The task is to find the pressure at which BaTiO3 (R3m) has an elastic constant C12 of 137.4 GPa, within 6.0 GPa, using PBEsol calculations in VASP. The search is confined to 0, 4, 8 and 16 GPa, as these are the only settings at which runs can be made.

Starting at 0 GPa, the calculation gives 80.1 GPa. A shortfall at the very edge of the range tells us where not to look. The search therefore continues on the one remaining side with 4 GPa, which returns 101.1 GPa.

A straight line through the last two runs reaches the target at about 10.9 GPa. The nearest available setting is 8 GPa, which gives 121.0 GPa. The last step went the right way but not far enough, so the next run goes further, to 16 GPa. It gives 151.9 GPa. Neither 8 GPa nor 16 GPa lands within the tolerance, although these neighbouring settings give results on either side of 137.4 GPa. The nearer one is 16 GPa, with 151.9 GPa. Interpolating in a straight line, the target would be reached at about 12.2 GPa.